The aim is to find, among 11 crystals that contain calcium, one with an elastic constant C13 of 20.15 GPa, within 2.00 GPa. Candidates are calculated one by one with HSE06 in the unnamed code.

The table lists the mean nearest-neighbour distance of every candidate, taken from earlier calculations.

```
candidate    structure  mean nearest-neighbour distance (Å)
Ca2ScBiO6          R-3                                2.125
Ba4CaO5           I4/m                                2.566
CaAl2Te4         P-42m                                2.697
Ca3MgC4N8         R-3m                                1.510
BaSr2CaSb2O       I4mm                                2.821
BaCa3Sb2O         I4mm                                2.775
Ca2GaAgSe4       I-42m                                2.568
Ca2AuBrO2         R-3m                                2.281
Sr4CaO5           I4/m                                2.491
CaYFe2O5        P4/mmm                                2.091
Ca6SiGeO2       P4/mmm                                2.549
```

In earlier results for crystals that contain calcium, the elastic constant C13 is mostly lower when the mean nearest-neighbour distance is larger. This is used to choose the next candidate.

Run 1 is Ca2ScBiO6. Its elastic constant C13 is 78.65 GPa.

The result exceeds the target. Next is a crystal with a larger mean nearest-neighbour distance, BaSr2CaSb2O (2.821 Å), which gives 21.36 GPa.

This is the crystal sought, and the search ends.